**Solution sheet: biaxial strain in the (0001) plane and the in-plane stress of La (P6_3/mmc)**

At which biaxial strain in the (0001) plane does the in-plane stress of La (P6_3/mmc) reach -0.74 GPa, within 0.07 GPa? Calculations with PBEsol in the unnamed code answer this. The choice of setting is limited to -1, -0.5, +0.5 and +1 %.

The first run is at +1 %. It gives 0.71 GPa.

The value so far is too high. We know that more stretching needs more tensile stress. So the next setting is -0.5 %. It gives -0.37 GPa.

Draw a straight line through the last two results. It meets the target near -1.01 %. So the next run is at -1 %, which gives -0.76 GPa.

This is within the tolerance. The search ends.